We want the pressure at which YAl7N8 (P4/mmm) has a density of 4.390 g/cm³, to within 0.004 g/cm³, and we find it with PBEsol calculations in GPAW. Results can be obtained for 0, 1.5, 3 and 4.5 GPa and nothing in between.

The search opens at 0 GPa, with a result of 4.333 g/cm³. Physics gives a clear hint here, since pressure raises the density. As the value so far is too low, the next step is 1.5 GPa, which yields 4.362 g/cm³.

A linear estimate from the last two runs points to about 2.9 GPa. The nearest setting we can use is 3 GPa, and it gives 4.390 g/cm³. With this result inside the tolerance, the search is complete after three runs.